Which of these 13 crystals that contain bismuth reaches a formation energy of −1.1102 eV/atom within 0.0700 eV/atom? Running them in turn with PBEsol in VASP 6.6.1.

Mean atomic mass is already known for every candidate. Listed below.

| candidate | mean atomic mass (u) |
|---|---|
| BaBiO3 (cubic perovskite) | 78.86 |
| GaTlBi2 (P-4m2) | 173.02 |
| Li2BiAsO6 (P4/m) | 39.38 |
| Ba4BiPS (I4mm) | 117.33 |
| V2AuBiO6 (Pmm2) | 60.38 |
| Ag6BiPS6 (R3) | 77.11 |
| Bi3N5 (Imm2) | 87.12 |
| BaPtBi (P2_13) | 180.46 |
| Na2AgBiSb2 (P-4m2) | 101.06 |
| LiPd4Bi2P (P4/mmm) | 110.19 |
| PbBiO3 (cubic perovskite) | 92.84 |
| TiCo2BiO6 (R3) | 47.07 |
| Ge4Bi3SbTe10 (Pm) | 128.62 |

For crystals that contain bismuth, a higher mean atomic mass mostly goes with a higher formation energy. That is from earlier results. We use it to pick the next candidate. First calculation, BaBiO3: −1.8893 eV/atom. Too low a result points to a higher mean atomic mass, and Ba4BiPS, at 117.33 u, is calculated next, yielding −1.1224 eV/atom. That matches the target of −1.1102 eV/atom. This is the crystal we looked for.